## Which biaxial strain in the (100) plane gives the target volume per atom in Ta3VMo2C6 (Pm)

Which biaxial strain in the (100) plane gives Ta3VMo2C6 (Pm) a volume per atom of 10.588 Å³, within 0.020 Å³? This is found by calculation, with SevenNet-0 in SevenNet 0.13.0. The available settings are -4.5, -3, -1.5 and 0 %, and no others.

The search begins at 0 %, which gives 10.697 Å³. -3 % is tried next because the value so far is too high and stretching a crystal usually gives it more volume. The result is 10.488 Å³.

Drawing a straight line through the last two results puts the target near -1.6 %. At -1.5 %, the nearest available, the value is 10.596 Å³. That is within the tolerance, so the search ends here.